The task is to find, among 14 crystals that contain gallium, a crystal whose band gap is 2.007 eV, with a tolerance of 0.100 eV. Each candidate is calculated in turn using LDA in VASP. The calculations use structures that had previously been relaxed with PBE. The table below gives the mean atomic mass of each candidate, which is known in advance.

| candidate | mean atomic mass (u) |
|---|---|
| Ga2SiGeO7 (Cm) | 32 |
| AlGaCo2 (P4/mmm) | 54 |
| Ga2In3 (C2/m) | 97 |
| GaPO4 (P3_121) | 27 |
| AlGa3In2N6 (C2/m) | 46 |
| BaCaAl7Ga (P2) | 44 |
| Al3GaIn2N6 (P3m1) | 39 |
| Zn3Ga3Pt4 (P2/m) | 119 |
| GaInO3 (R-3) | 47 |
| YSc3AlGaN6 (C2) | 34 |
| GaW4Se8 (F-43m) | 111 |
| Ga4Te2SeS (Pm) | 81 |
| YGa9In2N12 (P1) | 46 |
| GaAlN2 (R-3m) | 31 |

For crystals that contain gallium, previous results indicate that the band gap is mostly smaller where the mean atomic mass is higher. The search makes use of this when choosing the next crystal. First, YGa9In2N12 is calculated, giving 1.176 eV. The result is below the target. We therefore move to a lower mean atomic mass and take GaPO4 (27 u), which gives 4.235 eV. Assuming a straight line through the last two results gives an estimated mean atomic mass of 41 u. Of the candidates still open, Al3GaIn2N6, with 39 u, is closest. It gives 1.012 eV. From the last two results, a straight line suggests a mean atomic mass of about 35 u. The remaining candidate closest to this is YSc3AlGaN6 (34 u), giving 0.886 eV. The result for YSc3AlGaN6 runs against the expected tendency and moves away from the target. Other things besides mean atomic mass must play a part, so the search continues. As the result lies below the target, the next choice is GaAlN2, with a lower mean atomic mass of 31 u. It gives 2.014 eV. This is the crystal that was sought, so the search stops after five runs.